At which pressure does the density of TiRuBi2O6 (C2/m) reach 9.498 g/cm³, within 0.040 g/cm³? This is determined here through PBEsol calculations in VASP. Calculations are available only at the following settings: 0, 4, 8, 12 and 16 GPa.

The run at 0 GPa returns 8.964 g/cm³. At this stage the result is too low. It is known that pressure raises the density. The search therefore moves to 4 GPa, where the value is 9.193 g/cm³. A straight line through the last two runs reaches the target at about 9.3 GPa. The nearest available setting, 8 GPa, gives 9.392 g/cm³. From the last two runs, a linear estimate puts the target at approximately 10.1 GPa. The nearest setting that can be used is 12 GPa, which gives 9.573 g/cm³. The results for the adjacent settings 8 GPa and 12 GPa enclose the target of 9.498 g/cm³, yet both lie outside the tolerance. The search thus ends without a match. The better of the two is 12 GPa, at 9.573 g/cm³. Linear interpolation between the results indicates a crossing at about 10.3 GPa.